For CsPbBr3 (cubic perovskite), I want the strain along [110] under uniaxial stress that puts the transverse strain at −0.81 %, within 0.10 %. The runs use LAK in VASP. My calculations cover -3, -1.5, +1.5 and +3 % and nothing else.

The run at −3 % comes first and gives 1.20 %.
The value so far is too high. Since a crystal that is stretched in one direction usually shrinks across it, I moved to −1.5 %, which gave 0.60 %.
From a straight line through the last two points, the target should lie at about +2.0 %. The closest setting I can use is +1.5 %, and it gives −0.58 %.
That moved in the right direction but fell short, so the next run is at +3 %, further on, with −1.15 %.
No setting meets the tolerance. The target of −0.81 % lies between the results for +1.5 % and +3 %, which are neighbours, but neither is close enough. The closest is +1.5 % with −0.58 %, and a straight line between the two results reaches the target at about +2.1 %.